At what pressure does SiC (P3m1) reach a mean nearest-neighbour distance of 1.8856 Å, to within 0.0006 Å? Calculations with PBE in GPAW answer this. Any answer must be taken from the settings that can actually be run, which are 0, 1.5, 3 and 4.5 GPa.

A first calculation at 0 GPa yields 1.8979 Å.

So far the result is too high, and we know that pressure usually brings the atoms closer together. That points to 3 GPa as the next setting. It gives 1.8893 Å.

The linear estimate based on the last two results is about 4.3 GPa, so the next run is at 4.5 GPa, the nearest available setting. It gives 1.8852 Å.

That is within the tolerance, and the search is complete.